Calculations with rigid-ion Morse, done in LAMMPS, are used to find the biaxial strain in the (001) plane at which the maximum zone-centre phonon frequency without LO shift of TiSiO4 (Cmmm) comes to 946 cm⁻¹, within a tolerance of 2 cm⁻¹. For reference, the available settings are -1, -0.5, 0, +0.5 and +1 %, and no others.

At 0 %, the first calculation yields 953 cm⁻¹.
The value is above the target, and a single run cannot tell the direction, so we try +1 % next. The result is 937 cm⁻¹.
A linear estimate from the last two runs puts the target near +0.44 %. The closest setting that can be used is +0.5 %, and it gives 945 cm⁻¹.
The value of 945 cm⁻¹ at +0.5 % is close enough to 946 cm⁻¹, so the search ends here after three runs.